The task is to determine at which biaxial strain in the (001) plane the volume per atom of ScGaN2 (C2/m) comes to 10.81 Å³ within 0.02 Å³. Each run is a PET-MAD-S 1.6 calculation in UPET 0.3.1. The setting cannot be varied freely here, because results can be obtained at 0, +1, +2 and +3 % and at no other values.

We begin at +2 % and obtain 10.68 Å³.

At this stage the value is too low. It is known that stretching a crystal usually gives it more volume, and so the setting +3 % should bring the value closer to the target. The run gives 10.81 Å³.

Since this is close enough to the target of 10.81 Å³, no further runs are needed.